## Looking for the right effective electron mass among crystals of three elements

Out of 9 crystals of three elements, which one comes to an effective electron mass of 0.359 mₑ, within 0.050 mₑ? We check the candidates one after another with PBEsol in VASP 6.6.1. From previous calculations, the candidates have these values of minimum direct gap:

\begin{tabular}{lrr}
\hline
candidate & structure & minimum direct gap (eV) \\
\hline
Li3AgBr4 & R-3m & 2.89 \\
Al3B2P5 & R3m & 1.29 \\
CaSi6N8 & Imm2 & 3.48 \\
LaInO3 & P3m1 & 1.59 \\
Li3AgF4 & R-3m & 2.38 \\
Ge3SnO7 & C2 & 2.02 \\
HfSiO4 & C2 & 4.89 \\
Ga3As2P & P6\_3mc & 0.73 \\
Mg2AsN3 & Cmc2\_1 & 2.73 \\
\hline
\end{tabular}

Past results for crystals of three elements point the way, since a larger minimum direct gap in these crystals has mostly come with a larger effective electron mass.

HfSiO4 goes first, and its effective electron mass comes out at 0.657 mₑ. That is too high, so the next pick has a smaller minimum direct gap: Li3AgBr4, at 2.89 eV. It gives 0.349 mₑ. That matches the target of 0.359 mₑ, so this crystal is the one the search was after.